## Finding the pressure that gives Co6WMo (P-6m2) the wanted volume per atom

Our question is this: which pressure brings the volume per atom of Co6WMo (P-6m2) to 10.799 Å³, to within 0.040 Å³? To find out, we run calculations with PBE in VASP. The available settings are 0, 5, 10, 15 and 20 GPa, and runs can only be done at these values.

At 0 GPa, the first calculation gives 11.520 Å³. The value so far is too high. Since pressure lowers the volume per atom, the next run uses 10 GPa, and it gives 11.131 Å³.

With a straight line through the two latest results, we expect the target near 18.5 GPa. The nearest setting we have is 20 GPa, and there we get 10.803 Å³. Good, that lies within the tolerance of the target value. The search ends here.